The question for Mg2ZnO3 (P-3m1) is at which biaxial strain in the (0001) plane its birefringence reaches -0.0110, within 0.0010. We answer it with LDA calculations in VASP. The setup allows runs at -1.2, 0, +1.2 and +2.4 % only, and nothing in between.

The first run, at 0 %, gives -0.0211. The result falls short of the target, but one run alone cannot show which way to move. We therefore ran +1.2 %, which gives -0.0314. Taking a straight line through the last two runs, we expect the target near -1.2 %. The run at -1.2 %, the nearest setting available, gives -0.0106. That meets the target of -0.0110 within the tolerance, which ends the search after three runs.